This work finds, by PBE calculations with the unnamed code, the pressure for which the effective hole mass of LiCuCl2 (R-3m) equals 1.31 mₑ to within 0.04 mₑ. The accessible settings are limited to 0, 3, 6, 9 and 12 GPa.

The first run, at 0 GPa, gives 2.04 mₑ. An initial calculation at the limit of the range gave a value above the target. Only settings in one direction are therefore left, and 3 GPa follows with 1.76 mₑ. The linear estimate from the last two runs is about 7.8 GPa. At 9 GPa, nearest to it, the result is 1.43 mₑ. From a straight line through the two latest results, the target lies near 11.2 GPa. We use 12 GPa, the closest setting, and obtain 1.32 mₑ. Agreement with the target of 1.31 mₑ is within the tolerance, which concludes the search after four runs.